### Searching among crystals that contain antimony for a chosen longitudinal speed of sound

The question is which of 13 crystals that contain antimony has a longitudinal speed of sound within 0.100 km/s of 5.975 km/s. Calculations with SevenNet-l3i5 in SevenNet 0.13.0 are made for one candidate after another. The table below gives the known mean atomic mass for every candidate.

```
candidate	structure	mean atomic mass (u)
GaB3Sb2P2	R3m	51.0
GaIn2Sb3	P3m1	110.8
NbSbO5	Cc	42.1
InCdSbSe	R3m	107.0
AlGa3Sb3P	P3m1	79.1
Sr2NiCuSb2	P-6m2	90.2
Ga4In2Sb3As2P	Pm	87.9
Ru3Sb	Cu3Au type	106.2
In5SbAs3P	R3m	95.2
InSb	zinc blende	118.3
MgPtSb	half-Heusler	113.7
Mn3FeSb4	P2/m	88.5
K3SbO3	I-43m	41.0
```

The choice of candidates rests on earlier results for crystals that contain antimony. In these, the longitudinal speed of sound is mostly lower where the mean atomic mass is higher. The first candidate, Ga4In2Sb3As2P, gives 3.802 km/s. Being below the target, this calls for a candidate with a lower mean atomic mass. NbSbO5, at 42.1 u, gives 5.989 km/s. This crystal is therefore the one that was sought.